We sought the pressure at which the mean nearest-neighbour distance of OsB2 (Pmmn) reaches 1.9271 Å, within 0.0010 Å, using r2SCAN calculations in VASP. Within this study, runs can be made at 0, 4, 8 and 12 GPa and at no other setting.

At 0 GPa, the initial calculation yields 1.9392 Å. At this stage the result was too high. It is known that pressure usually brings the atoms closer together, so 8 GPa was chosen next, giving 1.9239 Å. Bracketed between 0 GPa and 8 GPa, the target was approached with a run at 4 GPa, which gives 1.9313 Å. Between the adjacent settings 4 GPa and 8 GPa the result passes through the target of 1.9271 Å, yet neither falls within the tolerance. 8 GPa gives the nearest value, 1.9239 Å. Interpolating linearly, the target would be met at about 6.3 GPa.